We searched 15 crystals that contain aluminium for one with a band gap of 2.698 eV, within 0.100 eV, calculating the band gap of each candidate in turn with LDA in GPAW. Before these calculations, the structures were relaxed with PBE. The mean atomic mass of each candidate was already known and is listed below.

| candidate | mean atomic mass (u) |
|---|---|
| AlGa3Bi3P (Cm) | 111.8 |
| Al3InO6 (R3) | 29.2 |
| YScAl2N4 (Pmm2) | 30.5 |
| AlCoMo2 (F-43m) | 69.5 |
| AlCu (CsCl type) | 45.3 |
| Al4As3P (Cm) | 45.5 |
| LuAl2 (cubic Laves) | 76.3 |
| Sc2AlGa3In2O12 (R3) | 37.4 |
| Sc2AlIn3N6 (P1) | 45.4 |
| Mg2AlGaIn2O8 (Pm) | 35.9 |
| Al2Cu3Ru3 (R-3m) | 68.5 |
| AlGa2SbN2 (Cm) | 52.7 |
| AlGa2P3 (P3m1) | 43.2 |
| YAl3Ga2N6 (Cm) | 32.8 |
| Al3Pt (C2/m) | 69.0 |

For crystals that contain aluminium, earlier results had shown that the mean atomic mass and the band gap mostly moved in opposite directions, with a higher mean atomic mass giving a smaller band gap. We relied on this when choosing. AlCoMo2 was taken first, and its band gap came out at 0.000 eV. The value fell short of the target, so the search turned to a crystal with a lower mean atomic mass, Al3InO6 at 29.2 u. The result was 3.404 eV. From the last two results, a linear estimate pointed to a mean atomic mass of about 37.6 u. Among the remaining candidates, Sc2AlGa3In2O12 was closest, with 37.4 u, and its result was 2.708 eV. This was the crystal in question, found after three runs.